The search described below seeks the biaxial strain in the (001) plane at which SiGeSn2 (Pmm2) has a mean nearest-neighbour distance of 2.547 Å, within 0.001 Å, with every run done with GFN1-xTB in tblite. Runs are available at -0.5, 0, +0.5 and +1 % and at no other settings, which means the setting in question can only be one of these.

At 0 %, the first value obtained is 2.540 Å.

It is known that stretching a crystal usually moves its atoms apart. With the current value too low, this pointed the search toward +1 %, and the run there gave 2.547 Å.

This lies within the tolerance, so the search ends here after two runs.